Our goal is a mean nearest-neighbour distance of 3.2824 Å for PbTe (rock salt), within 0.0006 Å, and the setting we can change is the biaxial strain in the (001) plane. We find it by running PET-OMat-S calculations in UPET 0.3.1. Before we look for an answer, keep in mind that calculations can only be run at a fixed set of settings, namely 0, +0.5, +1 and +1.5 %.

To start, we run the calculation at 0 %. It gives 3.2863 Å. With +1 %, the next run gives 3.2786 Å. We chose this setting because the first run, made at one end of the range, gave a value that was too high, which leaves only the settings on one side. If we draw a straight line through the last two results, it meets the target at roughly +0.51 %. We take the closest available setting, +0.5 %, and get 3.2826 Å. With 3.2826 Å at +0.5 %, we have met the target of 3.2824 Å. The search took three runs.